# Searching crystals that contain titanium for a target elastic constant C33

Which of these 10 crystals that contain titanium has an elastic constant C33 of 285.70 GPa, give or take 10.00 GPa? We go through them one by one, computing the elastic constant C33 with PET-OMat-S+D3(BJ) in UPET.

From earlier calculations we already know the mean nearest-neighbour distance of each candidate, which is listed here:

```
candidate    structure  mean nearest-neighbour distance (Å)
Ti3Pt3SiGe2      I-4m2                                2.543
Ti3Si3N8           P-6                                1.789
ZrTiCo2As2       P-4m2                                2.439
TiBrCl          P4/nmm                                2.757
Ti2AlNi2P          R3m                                2.365
TiPbI3Cl3           P3                                2.593
Ti2GaNi2P          R3m                                2.357
TiSn2Se3S3        P3m1                                2.580
Ti2InNi2P          R3m                                2.361
Li2TiWO6            R3                                1.900
```

We lean on earlier results for crystals that contain titanium here, which show that those with a larger mean nearest-neighbour distance mostly have a lower elastic constant C33. We start with Ti2AlNi2P, and its elastic constant C33 comes out as 273.04 GPa. Since that is too low, Ti2GaNi2P, with a smaller mean nearest-neighbour distance of 2.357 Å, is next. Result: 282.50 GPa. That settles it: this crystal is the one we were looking for.